The maximum zone-centre phonon frequency without LO shift of ZrTiPb2O6 (Pmm2) was to be brought to 706.69 cm⁻¹, within 1.00 cm⁻¹, by choosing the biaxial strain in the (001) plane. Each run used PBEsol in the unnamed code. Runs were possible only at -1, -0.5, 0, +0.5 and +1 %.

A first calculation at 0 % returned 714.38 cm⁻¹. Since the result was too high and the direction was not yet known, a run at −0.5 % was added. It returned 721.72 cm⁻¹. A straight line through the last two runs reached the target at about +0.52 %. The nearest available setting, +0.5 %, gave 706.56 cm⁻¹. As this lay within the tolerance, the search stopped here, having used three runs.